## Searching over pressure for a target band gap in Sr2ZrSnO6 (P4/mmm)

Using PBE0@PBE in GPAW, I searched for the pressure that brings the band gap of Sr2ZrSnO6 (P4/mmm) to 5.267 eV, within 0.040 eV. The geometries were relaxed with PBE in a separate step before I ran these calculations. Runs can be done at 0, 3, 6 and 9 GPa and at no other setting.

The first run, at 0 GPa, gave 4.714 eV. Starting from the extreme setting gave a result below the target, so there was only one direction left to go. I moved to 3 GPa, and the result was 4.959 eV. A linear estimate from the last two runs points to about 6.8 GPa. I used 6 GPa, the closest available setting, and it gave 5.190 eV. The direction was right, but the step was too short, so the next run was at 9 GPa. It gave 5.408 eV. No setting met the tolerance. The target of 5.267 eV lies between the results for 6 GPa and 9 GPa, which are neighbouring settings, but neither result is close enough. The closer of the two is 6 GPa, at 5.190 eV. A straight line between the two results reaches the target at about 7.1 GPa.